Among 12 crystals that contain sulfur, which has a minimum direct gap of 3.855 eV, within 0.080 eV? To find out, we calculated the minimum direct gap of one candidate at a time with PBEsol0 in VASP 6.6.1. Before these calculations, the structures were relaxed with a different method, r2SCAN. The mean atomic mass of every candidate is known in advance and is listed below.

| candidate | structure | mean atomic mass (u) |
|---|---|---|
| TiGeSn2Se4S4 | C2 | 66.84 |
| Cd4Hg2Se3S3 | P3m1 | 98.66 |
| ZnS | R3m | 48.72 |
| Zn4Se3S | P-43m | 66.31 |
| Mg4Se3S | P-43m | 45.77 |
| LiInS2 | R-3m | 46.47 |
| TiSn3S8 | R-3m | 55.04 |
| Zn2Cd4Se3S3 | P3m1 | 76.12 |
| ZrGeSn2Se4S4 | C2 | 70.45 |
| ZnS | wurtzite | 48.72 |
| Mg2Cd4Se3S3 | P3m1 | 69.28 |
| Sc2TeS2 | Immm | 56.33 |

The choice is guided by earlier results for crystals that contain sulfur: those with a higher mean atomic mass mostly have a smaller minimum direct gap.

The search begins with Sc2TeS2. Its minimum direct gap is 2.796 eV.

This is below the target, so we turned to Mg4Se3S, whose mean atomic mass of 45.77 u is lower. Its result is 4.294 eV.

Too high a value calls for a higher mean atomic mass. The next candidate is TiSn3S8, at 55.04 u, and it gives 2.114 eV.

Since the result is too low, we moved to a lower mean atomic mass and calculated ZnS (R3m) (48.72 u), obtaining 3.874 eV.

This crystal is the one we were looking for, and the search ends here.